# Picking a crystal from crystals of three elements by its effective electron mass

Which of 10 crystals of three elements had an effective electron mass of 0.411 mₑ, within 0.010 mₑ? To find out, we calculated the effective electron mass of one candidate at a time, using PBE in VASP.

Earlier calculations had given us the band gap for each candidate. The table below lists them.

```
candidate  structure  band gap (eV)
CaPbS2          R-3m           1.75
Al3P3N8         R-3m           0.56
Mg3ZnSe4        Cmmm           0.43
In8AsP7           Cm           0.30
Al4GeO8         C2/m           3.71
Cs2BrCl         R-3m           4.43
Si3Ge3N8         P-6           3.00
MgCd4Se5         R3m           0.73
ScAlSb2          R3m           0.84
GaBiO3          R-3c           2.40
```

Our choice was guided by earlier results for crystals of three elements. In those, a larger band gap had mostly come with a larger effective electron mass.

1. The first candidate was Si3Ge3N8, and its effective electron mass came out as 0.361 mₑ.
2. The result was below the target. We therefore picked Al4GeO8, with a larger band gap of 3.71 eV, and got 0.411 mₑ.

This was the crystal we had been looking for, so the search stopped here.